Question: which of the 13 crystals of three elements has a formation energy of -0.908 eV/atom, within 0.080 eV/atom? I calculate the formation energy with r2SCAN in the unnamed code, one candidate at a time.

From earlier calculations I already have the mean nearest-neighbour distance of each candidate:

```
candidate  structure  mean nearest-neighbour distance (Å)
TaNbP2          Imm2                               2.5327
Zn6Se5S           R3                               2.4044
Ta2CuRu         P4mm                               2.6515
TiVGe          P-62m                               2.5518
Au5PdSn6       P-3m1                               2.8135
Ni3Ag2Sn2         Cm                               2.5235
AgAu5Sn6       P-3m1                               2.8269
Zr2TaSi2      P4/mbm                               2.5918
Ga3InO6          R-3                               1.9537
In5Fe6Pb        Immm                               2.6830
W3SnO8          Immm                               1.9975
TiMoSi          P3m1                               2.5146
MoSnO4        I4_1md                               2.0225
```

I go by a trend from earlier results for crystals of three elements: the ones with a larger mean nearest-neighbour distance mostly also have a higher formation energy. First candidate: Ni3Ag2Sn2. Its formation energy comes out as 0.089 eV/atom. Too high. I switch to a smaller mean nearest-neighbour distance, choosing W3SnO8 at 1.9975 Å: -1.875 eV/atom. Too low. I switch to a larger mean nearest-neighbour distance, choosing Zn6Se5S at 2.4044 Å: -0.864 eV/atom. This is the crystal sought. Search finished after three runs.